## Which of the crystals that contain indium has the wanted minimum direct gap

Problem: find a crystal among 11 crystals that contain indium with a minimum direct gap of 2.5 eV, within 0.1 eV. Method: calculate the minimum direct gap with WC in GPAW, candidate by candidate. We begin from earlier calculations, which give the following volume per atom for the candidates.

| candidate | structure | volume per atom (Å³) |
|---|---|---|
| AlIn2As3 | P3m1 | 26.3 |
| InAlSb2 | P-4m2 | 31.5 |
| InBN2 | R3m | 10.4 |
| AlInSbAs | Pmm2 | 28.3 |
| AlIn3P4 | P-4m2 | 24.0 |
| GaIn2AsP2 | Imm2 | 24.5 |
| InCu2BSe4 | I-4 | 20.2 |
| LiInO2 | I4_1/amd | 10.9 |
| ScInN2 | P3m1 | 14.7 |
| GaInN2 | P3m1 | 13.6 |
| Al5InN6 | P2/m | 9.1 |

The choice is guided by earlier results for crystals that contain indium, in which a larger volume per atom mostly comes with a smaller minimum direct gap. Our first choice is AlIn2As3, and its minimum direct gap is 0.2 eV. This is too low, so the next candidate should have a smaller volume per atom: Al5InN6, with 9.1 Å³. It gives 3.5 eV. A straight line through the last two results puts the target at a volume per atom of about 14.3 Å³. Among the remaining candidates, ScInN2 comes nearest, with 14.7 Å³, and gives 1.4 eV. The linear estimate from the last two results is a volume per atom of about 11.8 Å³. Of the crystals left, LiInO2, at 10.9 Å³, is nearest, and it gives 2.6 eV. Since this result lies within the tolerance, this crystal is the one sought.